We looked for the biaxial strain in the (0001) plane at which the strain normal to the plane of NbMoSe4 (P-6m2) comes to -0.37 %, give or take 0.07 %. All runs were done with PBE+D3(BJ) in VASP. Runs exist for -1.6, -0.8, +0.8 and +1.6 % and for no other settings.

The search begins at -0.8 %, with a result of 0.31 %. So far the result is too high. We know that a crystal that is stretched in a plane usually gets thinner across it, so the search moves to +1.6 %. That run gives -0.67 %.

From the last two runs, a linear estimate gives roughly +0.87 %. The next run is at +0.8 %, the nearest available, and gives -0.34 %. This is close enough to the target of -0.37 %, and the search ends after three runs.